## Finding a crystal with a given shear modulus among crystals of three elements

Which of 16 crystals of three elements has a shear modulus of 163.79 GPa, within 6.00 GPa? I calculate the shear modulus with PET-MAD-S 1.6 in UPET, one candidate at a time.

The volume per atom of each candidate is known from earlier calculations and is listed below.

| candidate | volume per atom (Å³) |
|---|---|
| Cd2PbP2 (P-4m2) | 23.298 |
| Cd4HgSe5 (I-4m2) | 29.039 |
| VMoGe4 (Cmmm) | 14.657 |
| Sr3CdF8 (C2/m) | 15.343 |
| NbPtRu2 (P4/mmm) | 14.767 |
| K2IBr (P4/mmm) | 35.740 |
| AgInTe2 (P-4m2) | 33.991 |
| Ti3MoC4 (I4/mmm) | 10.176 |
| MgZn3Se4 (P-43m) | 23.574 |
| HfTaAl4 (F-43m) | 16.149 |
| TaNb3N5 (Cm) | 11.231 |
| AlRu2W (Heusler) | 14.213 |
| BaSr4Al9 (R-3m) | 25.684 |
| Mo2Si3C5 (Imm2) | 11.343 |
| Nb4AsN3 (C2) | 12.671 |
| W5Si7Ge3 (Fmm2) | 13.845 |

The choice follows what earlier results show for crystals of three elements, namely that the shear modulus tends to fall as the volume per atom rises.

The search begins with TaNb3N5. Its shear modulus is 132.23 GPa.

That is too low, so I take a crystal with a smaller volume per atom next: Ti3MoC4, whose volume per atom is 10.176 Å³. It gives 163.05 GPa.

With this crystal the search is complete after two runs.